To find which of 8 crystals of space group I-42d reached a maximum zone-centre phonon frequency without LO shift of 183 cm⁻¹, within 6 cm⁻¹, candidates were calculated singly with PBEsol in VASP 6.6.1.

The bulk modulus of the candidates had been calculated before, and the values appear in the table below.

| candidate | bulk modulus (GPa) |
|---|---|
| CuGeP2 | 93.46 |
| GaCuTe2 | 56.01 |
| AlCuSe2 | 73.35 |
| GaCuSe2 | 70.66 |
| TlCuTe2 | 45.73 |
| TlCuSe2 | 56.36 |
| InCuSe2 | 62.96 |
| TiZnN2 | 171.01 |

The choice of candidates drew on a pattern seen earlier in crystals of space group I-42d: where the bulk modulus was higher, the maximum zone-centre phonon frequency without LO shift was mostly higher as well. The first candidate was CuGeP2, with a maximum zone-centre phonon frequency without LO shift of 357 cm⁻¹. The value was too high, pointing to a lower bulk modulus. The next candidate, GaCuTe2 with 56.01 GPa, gave 205 cm⁻¹. A straight line through the last two results put the target at a bulk modulus of about 50.59 GPa. Of the remaining candidates, TlCuTe2 came nearest, with 45.73 GPa, and it gave 182 cm⁻¹. That was close enough to 183 cm⁻¹, so this crystal was the one the search had been looking for. It took three runs.